Exercise: at which strain along [010] under uniaxial stress does the transverse strain of Ti3MoCN (Imm2) reach -0.62 %, within 0.07 %? We answer this with r2SCAN calculations in VASP 6.6.1. Consider only -3, -1.5, +1.5 and +3 %, since runs at any other setting are not possible here.

The first run, at -1.5 %, gives 0.32 %.

The value so far is too high. Since a crystal that is stretched in one direction usually shrinks across it, the next setting is +1.5 %. It gives -0.30 %.

From the last two runs, a linear estimate gives +3.0 %. The run at the nearest setting, +3 %, yields -0.61 %.

This meets the target of -0.62 % within the tolerance. The search ends after three runs.